# Screening crystals of space group P4/mmm that contain lead by longitudinal speed of sound

Among 11 crystals of space group P4/mmm that contain lead, the task is to find one with a longitudinal speed of sound of 3.56 km/s, within 0.04 km/s. Candidates were run with PET-OMat-S in UPET, one by one. The table lists the volume per atom of the candidates, as obtained in earlier calculations.

```
candidate   volume per atom (Å³)
Cs2MgPbBr6                38.281
HgPbSeS                   25.936
InPt5Pb                   18.613
SnPbSe2                   28.982
ZnPbSeS                   23.821
HgPbTe2                   32.543
Pb4Te3Se                  34.157
Pb2SeS                    28.606
CaPbBi2                   31.242
TiNbPb2O6                 13.268
CdPbSeS                   25.608
```

The choice is guided by earlier results for crystals of space group P4/mmm that contain lead. In these, crystals with a larger volume per atom mostly have a lower longitudinal speed of sound.

A first calculation for CaPbBi2 yields a longitudinal speed of sound of 2.40 km/s. Below the target, so the search turns to a smaller volume per atom. For ZnPbSeS, with a volume per atom of 23.821 Å³, the result is 3.71 km/s. A straight line through the last two results puts the target at a volume per atom of about 24.671 Å³. Of the crystals left, CdPbSeS comes nearest (25.608 Å³), and it gives 3.60 km/s. This crystal meets the target of 3.56 km/s and is the one we wanted. The search took three runs.